**Crystals that contain vanadium: selection by mean nearest-neighbour distance**

Goal: among 11 crystals that contain vanadium, find one with a mean nearest-neighbour distance of 2.50 Å, within 0.03 Å. Mean nearest-neighbour distance is calculated one candidate at a time with r2SCAN in VASP.

Mean atomic mass is already known for all candidates:

| candidate | mean atomic mass (u) |
|---|---|
| Ti6VW3Si6 (P312) | 66.14 |
| V2RuMo (Heusler) | 74.73 |
| TaNb4VN6 (P-6) | 57.30 |
| V3Ga (Pm-3n) | 55.64 |
| VO2 (P2_1/c) | 27.65 |
| NbVO5 (Cc) | 31.98 |
| ScVPb2O6 (P4/mmm) | 60.63 |
| TiV3Mn8 (P-4m2) | 53.35 |
| VW2Mo3C6 (P3m1) | 64.88 |
| V2CoO4 (spinel) | 32.12 |
| MgVPO6 (Cm) | 22.47 |

Earlier results for crystals that contain vanadium show that a higher mean atomic mass mostly comes with a larger mean nearest-neighbour distance. This guides the choice of candidate. The first crystal calculated is V2RuMo, with a mean nearest-neighbour distance of 2.62 Å. The result is above target, so Ti6VW3Si6, with a lower mean atomic mass of 66.14 u, is next. It gives 2.54 Å. Line through the last two results: mean atomic mass ≈ 61.84 u. Nearest candidate left is ScVPb2O6 at 60.63 u. It gives 2.09 Å. Linear estimate: mean atomic mass near 65.65 u. VW2Mo3C6, at 64.88 u, is nearest among those left and gives 2.18 Å. Search closed without a match. From the results so far and the selection rule, the wanted crystal should have a mean atomic mass between 64.88 u and 66.14 u, but none of the untried candidates falls in that range. Closest result: 2.54 Å for Ti6VW3Si6.